Task: which of 8 crystals of the CsCl type that contain indium has a Fermi velocity of 8.9 ×10⁵ m/s, within 0.3 ×10⁵ m/s? We calculate the Fermi velocity with PBE in CP2K, one candidate at a time.

The table below shows the volume per atom for each candidate. These values come from earlier calculations.

```
candidate,volume per atom (Å³)
LiIn,19.8
InPt,18.4
InPb,30.4
InBi,30.0
InS,21.3
HfIn,22.2
InRu,17.1
InIr,17.4
```

For crystals of the CsCl type that contain indium, earlier results show that a larger volume per atom mostly goes with a higher Fermi velocity. We use this to pick the next candidate.

First we calculate InS. Its Fermi velocity is 10.5 ×10⁵ m/s.

The result is too high. Next comes a crystal with a smaller volume per atom. We take InPt (18.4 Å³) and get 9.5 ×10⁵ m/s.

This is too high. So we pick a crystal with a smaller volume per atom: InIr, with 17.4 Å³. It gives 3.2 ×10⁵ m/s.

The search ends here without a match. From the results so far and the search rule, the wanted crystal should have a volume per atom between 17.4 Å³ and 18.4 Å³. No untried candidate lies in that range. The closest result was for InPt, with 9.5 ×10⁵ m/s.